Calculations with LDA in SIESTA are made, one candidate after another, to find which of 10 crystals that contain oxygen reaches a Young's modulus of 161 GPa within 10 GPa.

The table below gives, for each candidate, the formation energy obtained in earlier calculations.

| candidate | structure | formation energy (eV/atom) |
|---|---|---|
| CdSn5O6 | Cm | -1.530 |
| PbTiO3 | cubic perovskite | -2.763 |
| Cs2NbSbO6 | Fm-3m | -2.241 |
| ZnSnO3 | R32 | -1.942 |
| WO2 | rutile | -2.342 |
| Ba2LiBrO6 | Fm-3m | -1.931 |
| LiCu3O2 | R-3m | -0.902 |
| SrNb2PbO6 | Fm-3m | -2.973 |
| WO3 | ReO3 type | -2.518 |
| BaSrNb2O6 | P4/mmm | -3.464 |

Among crystals that contain oxygen, a higher formation energy has generally gone together with a lower Young's modulus in earlier results, and the search makes use of this.

Starting with WO2, one obtains a Young's modulus of 413 GPa. Being too high, this result points to a crystal with a higher formation energy. The choice falls on LiCu3O2 (-0.902 eV/atom), which yields 15 GPa. According to a linear estimate, a formation energy of approximately -1.430 eV/atom should meet the target. The nearest of the remaining crystals is CdSn5O6, whose formation energy is -1.530 eV/atom, and the calculation gives 61 GPa. The value lies below the target. The search therefore turns to Cs2NbSbO6, whose formation energy of -2.241 eV/atom is lower, and obtains 296 GPa. The last two results, joined by a straight line, suggest a formation energy of about -1.833 eV/atom. Among the candidates not yet calculated, Ba2LiBrO6 (-1.931 eV/atom) is closest. It gives 156 GPa. This crystal therefore meets the requirement, and the search ends.